Calculations with PET-OMat-S in UPET are used to find the biaxial strain in its plane at which MoTe2 (single layer) has a maximum zone-centre phonon frequency without LO shift of 281.92 cm⁻¹. A deviation of up to 2.00 cm⁻¹ is accepted. The search is limited to the settings 0, +1, +2 and +4 %, since runs are possible there and nowhere else.

The first setting is 0 %, and it gives 291.17 cm⁻¹. An end setting was tried first, and the value it gave lies above the target. The remaining candidates are therefore all on one side. +1 % is next and yields 288.78 cm⁻¹. Drawing a straight line through the last two results puts the target near +3.9 %. The next run is at +4 %, the nearest setting available, and gives 276.82 cm⁻¹. A linear estimate from the last two runs points to about +2.7 %. The closest setting on offer is +2 %. It gives 285.39 cm⁻¹. No available setting meets the target. The neighbouring settings +2 % and +4 % give results on either side of 281.92 cm⁻¹, but both miss the tolerance. Closest is +2 %, at 285.39 cm⁻¹. Linear interpolation puts the target at about +2.8 %.